Finding the pressure that gives Li5BiO (F-43m) its wanted minimum direct gap

For Li5BiO (F-43m), we search for the pressure that brings the minimum direct gap to 0.81 eV, within 0.03 eV. Each run uses PBEsol in ABINIT 10.8.3. Only the settings 0, 2, 4 and 8 GPa are available for a run, and the search stays within them.

We start at 0 GPa and obtain 0.16 eV.
The search starts at the end of the available range, but the value there is too low. As a result, every remaining candidate lies on one side, and 4 GPa comes next. It yields 0.51 eV.
A linear estimate gives about 7.4 GPa. Since 8 GPa is the nearest available setting, we run it and get 0.79 eV.
The search ends here, since the result matches 0.81 eV within the tolerance.

The table lists each of these runs in turn, from first to last.

```
pressure (GPa)  minimum direct gap (eV)
0                                  0.16
4                                  0.51
8                                  0.79
```